Question: at which biaxial strain in the (10-10) plane does the minimum direct gap of GaInN2 (P3m1) reach 1.22 eV, within 0.02 eV? I answer it with HSE06@PBE calculations in GPAW. I did not relax the structures with the method used for these numbers. They were relaxed with PBEsol first. Runs are possible at -1, 0, +1 and +2 % only, so I have to work with those points.

Run 1, at 0 %, gives 1.35 eV.

Too high, and the direction is unknown after one run. Second run at +2 %: 1.03 eV.

Taking the last two points as a straight line puts the target at roughly +0.8 %, so I go to +1 %, the nearest setting. It gives 1.21 eV.

The run at +1 % gives 1.21 eV, which meets the target. I stop here after three runs.